**Adjusting biaxial strain in its plane to reach a given mean nearest-neighbour distance in CdCl2 (single layer)**

Goal: a mean nearest-neighbour distance of 2.692 Å for CdCl2 (single layer), within 0.001 Å, set by biaxial strain in its plane. All runs are LAK calculations in VASP. The available settings are limited to -0.8, 0, +0.8 and +1.6 %. No other values can be run.

The first run, at +0.8 %, gives 2.688 Å.

The current value is too low, and stretching a crystal usually moves its atoms apart. The search therefore moves to +1.6 %. The result there is 2.695 Å. Look at +0.8 % and +1.6 %. No other setting lies between them. The target of 2.692 Å falls between their results. But both results miss the tolerance. So the search ends with +1.6 % as the closest, at 2.695 Å. Drawing a straight line between the two results gives about +1.26 %.